# Band gap screening of crystals of space group Cm that contain selenium

We calculate the band gap of 12 crystals of space group Cm that contain selenium one by one with LDA in GPAW until one lands within 0.040 eV of 0.279 eV.

We have the mean atomic mass for all candidates in advance, as listed here.

| candidate | mean atomic mass (u) |
|---|---|
| Na2In2Se3S | 68.07 |
| Ge2Sb2Se5 | 87.07 |
| ZnCd3Se4 | 89.81 |
| Zn4TeSe3 | 78.25 |
| Ge2Sb2Se3S2 | 76.65 |
| Zn3SeS2 | 56.54 |
| Zn6Te3SeS2 | 76.51 |
| ZnAlCuSe3 | 65.47 |
| GaInSe3 | 84.29 |
| Cs2Hg2Sb2SeS5 | 95.82 |
| Hg4TeSe3 | 145.86 |
| Cd4TeSe3 | 101.77 |

Earlier results show a trend within crystals of space group Cm that contain selenium. A higher mean atomic mass mostly comes with a smaller band gap, which points to the next candidate.

Starting with ZnCd3Se4, we obtain 0.473 eV. To bring the value down, we pick a crystal with a higher mean atomic mass, Cs2Hg2Sb2SeS5 at 95.82 u. It gives 1.074 eV. Cs2Hg2Sb2SeS5 breaks the rule of thumb and moves the value away from the target. Other factors besides mean atomic mass clearly matter, so the search proceeds. To bring the value down, we pick a crystal with a higher mean atomic mass, Hg4TeSe3 at 145.86 u. It gives 0.000 eV. The result falls short of the target. We move to a lower mean atomic mass and take Cd4TeSe3 (101.77 u), which yields 0.264 eV. That value meets the target, which identifies this crystal and ends the search.